Tuning the transverse strain of AlGa2N3 (Immm) by strain along [001] under uniaxial stress

We want the strain along [001] under uniaxial stress that brings the transverse strain of AlGa2N3 (Immm) to −0.30 %, give or take 0.03 %. Calculations with CHGNet 0.3.0, run in the chgnet package, are used to find it. We can run at -1, -0.5, +0.5 and +1 % and at no other settings.

First run at −0.5 %: 0.16 %. +0.5 % was chosen next because a crystal that is stretched in one direction usually shrinks across it and the last value was too high. It comes out at −0.17 %.

On a straight line through the last two results, the target would lie at about +0.89 %. The nearest setting to hand is +1 %. It gives −0.30 %. That is near enough to −0.30 %. Search finished after three runs.